## Which pressure gives Ga8Se5S3 (P3m1) the volume per atom we want

At what pressure does Ga8Se5S3 (P3m1) reach a volume per atom of 23.38 Å³, to within 0.06 Å³? I run r2SCAN+D3(BJ) calculations in the unnamed plane-wave code to answer that. Keep in mind that the setup allows 0, 0.5, 1 and 2 GPa and nothing else.

Starting at 0.5 GPa, I get a value of 23.02 Å³. The value so far is too low. Since pressure lowers the volume per atom, I move to 0 GPa, which gives 23.42 Å³. That result is close enough to 23.38 Å³, and the search ends after two runs.